How the share of Pb replaced by Sn must be set to reach the wanted mean nearest-neighbour distance in PbTe (rock salt)

Problem: at which share of Pb replaced by Sn does the mean nearest-neighbour distance of PbTe (rock salt) reach 3.272 Å, to within 0.004 Å? This is answered by calculations with PBE in VASP. The runs are restricted to 0, 25, 50 and 75 %, and no other settings are available.

A first calculation at 75 % yields 3.222 Å.
Since the first run was already at an end of the range and came out too low, all remaining settings lie on one side. 50 % is next and gives 3.242 Å.
The last step went the right way but not far enough, so we go on to 0 %. It gives 3.280 Å.
The target lies between the results at 0 % and 50 %, so we try 25 %, in between. It gives 3.262 Å.
So no available setting reaches 3.272 Å within the tolerance: 0 % and 25 % are neighbours whose results lie on either side of it. We settle on 0 %, the closer of the two, with 3.280 Å. By linear interpolation the target corresponds to about 11 %.

For reference, all of the runs are set out below in the order in which they were made.

| share replaced (%) | mean nearest-neighbour distance (Å) |
|---|---|
| 75 | 3.222 |
| 50 | 3.242 |
| 0 | 3.280 |
| 25 | 3.262 |